**Matching a target surface energy within films with (11-20) faces**

Target: a surface energy of 0.33 J/m², within 0.08 J/m², among 13 films with (11-20) faces. Candidates are computed in turn with SevenNet-0 in SevenNet 0.13.0.

Earlier calculations give the mean nearest-neighbour distance of each candidate:

\begin{tabular}{lrrr}
\hline
candidate & crystal structure & film & mean nearest-neighbour distance (Å) \\
\hline
CoRu(11-20) & R-3m & 6.5 Å & 2.4328 \\
MgSnPbSe3(11-20) & P3m1 & 4.1 Å & 2.7065 \\
LiScTe2(11-20) & R3m & 4.6 Å & 2.8178 \\
GaAlP2(11-20) & P3m1 & 3.9 Å & 2.3229 \\
MnCo(11-20) & WC type & 7.3 Å & 2.4226 \\
Al2InSb2As(11-20) & P3m1 & 6.6 Å & 2.6008 \\
MnCoSn(11-20) & P6\_3/mmc & 6.4 Å & 2.5694 \\
AlIn2Sb2As(11-20) & P3m1 & 8.9 Å & 2.6456 \\
ZrHfNbN3(11-20) & P3m1 & 9.5 Å & 2.1487 \\
MgHgSe2(11-20) & R3m & 4.3 Å & 2.5473 \\
HfTiNbN3(11-20) & P3m1 & 6.2 Å & 2.0576 \\
Y2O3(11-20) & P-3m1 & 5.5 Å & 2.2029 \\
Ga3InP4(11-20) & P3m1 & 9.9 Å & 2.3805 \\
\hline
\end{tabular}

The choice is guided by earlier results for films with (11-20) faces: a larger mean nearest-neighbour distance has mostly come with a lower surface energy.

Starting with MnCo(11-20), the calculated surface energy is 2.24 J/m². To come down, the next choice is LiScTe2(11-20), whose mean nearest-neighbour distance of 2.8178 Å is larger. It gives 0.07 J/m². From the last two results, a straight line points to a mean nearest-neighbour distance near 2.7704 Å. MgSnPbSe3(11-20) is nearest among those left, with 2.7065 Å, and gives 0.12 J/m². To go up, the next choice is AlIn2Sb2As(11-20), whose mean nearest-neighbour distance of 2.6456 Å is smaller. It gives 0.36 J/m². This is the crystal that was wanted, and the search ends.